Here the goal is a minimum direct gap of 3.11 eV, to within 0.09 eV, among 9 crystals that contain zinc. I did the calculations one by one with revPBE in VASP 6.6.1. All geometries had been relaxed with PBEsol before I ran these calculations. Here are the candidates with their known mean atomic mass:

\begin{tabular}{lrr}
\hline
candidate & structure & mean atomic mass (u) \\
\hline
HfZn2PbO6 & R3 & 61.24 \\
Sc2ZnO4 & spinel & 31.33 \\
Sr2Zn3As2O2 & I4/mmm & 61.47 \\
HfZn2SnO6 & R3 & 52.40 \\
HfZn2GeO6 & R3 & 47.79 \\
HfZn2SiO6 & R3 & 43.33 \\
ZnAl2O4 & spinel & 26.19 \\
ZnGa2O4 & spinel & 38.40 \\
ZnIn2O4 & spinel & 51.29 \\
\hline
\end{tabular}

Earlier results for crystals that contain zinc suggest that the minimum direct gap is mostly smaller when the mean atomic mass is higher. That guided my choice. I began with HfZn2PbO6. Its minimum direct gap comes out at 1.62 eV. That is too low. The next candidate has a lower mean atomic mass. It is HfZn2GeO6, at 47.79 u, and it gives 3.14 eV. So this crystal is the answer, after two runs.